Calculations with MACE-MPA-0 in MACE search 12 crystals of space group I-42d for a minimum optical phonon frequency of 41 cm⁻¹, within 3 cm⁻¹. One candidate is calculated at a time. The mean nearest-neighbour distance of every candidate is known from earlier calculations. It is listed in the following table.

| candidate | mean nearest-neighbour distance (Å) |
|---|---|
| InAgSe2 | 2.6559 |
| MgSnP2 | 2.5365 |
| GaAgSe2 | 2.5162 |
| ZnSnSb2 | 2.7082 |
| WSiC2 | 1.9343 |
| MgGeP2 | 2.3955 |
| CdSiAs2 | 2.4670 |
| CdSnP2 | 2.5615 |
| BeGeN2 | 1.8093 |
| CuSnP2 | 2.3578 |
| AlAgSe2 | 2.4922 |
| AgGaS2 | 2.3818 |

Earlier results for crystals of space group I-42d show that those with a larger mean nearest-neighbour distance mostly have a lower minimum optical phonon frequency. This trend guided the choice of candidates.

1. First, BeGeN2 is tried. It gives a minimum optical phonon frequency of 256 cm⁻¹.
2. This is too high. A crystal with a larger mean nearest-neighbour distance is next. This is ZnSnSb2, with a mean nearest-neighbour distance of 2.7082 Å. It gives 42 cm⁻¹.

The value for ZnSnSb2 is 42 cm⁻¹, which meets the target of 41 cm⁻¹. Two runs were needed.